The goal is the biaxial strain in the (100) plane that brings the mean nearest-neighbour distance of ZrTi3Si4 (Cmc2_1) to 2.480 Å, within 0.002 Å. We calculate with PBE in the unnamed code. The data set contains runs at -3, -1.5, 0, +1.5 and +3 % only.

Starting at 0 %, the calculation gives 2.506 Å. Because the value is too high and stretching a crystal usually moves its atoms apart, the search chooses -3 % next. That run returns 2.481 Å. This value falls within the tolerance of the target, so the search ends here after two runs.